For NiPdSi2 (P2_1/m), the thickness of a film with (010) faces giving a work function of 4.597 eV within 0.010 eV is located with r2SCAN calculations in the unnamed plane-wave code. Structures relaxed beforehand with LDA were used. Runs are restricted to 5.1, 6.7, 8.4 and 10.1 Å, and no other settings can be used.

The first run, at 8.4 Å, gives 4.809 eV. Since the result is too high and one run does not show the direction, 10.1 Å is tried next. The result is 4.849 eV.

The step was in the wrong direction. At 5.1 Å, on the opposite side, 4.594 eV is obtained. The target of 4.597 eV is thus met within the tolerance, and the search is concluded after three runs.